This search looks for the pressure at which the mean nearest-neighbour distance of Ga2FeTe4 (P-42m) comes to 2.640 Å, within 0.004 Å, using MACE-MPA-0 in MACE. Our setup supports runs at 0, 1.5, 3 and 6 GPa only.

At 1.5 GPa, the first calculation yields 2.619 Å.

The value so far is too low. Since pressure usually brings the atoms closer together, the search moves to 0 GPa, which gives 2.643 Å.

The target of 2.640 Å is met within the tolerance, so no further run is needed.

Interpolated between the runs, exactly 2.640 Å lies at roughly 0.19 GPa.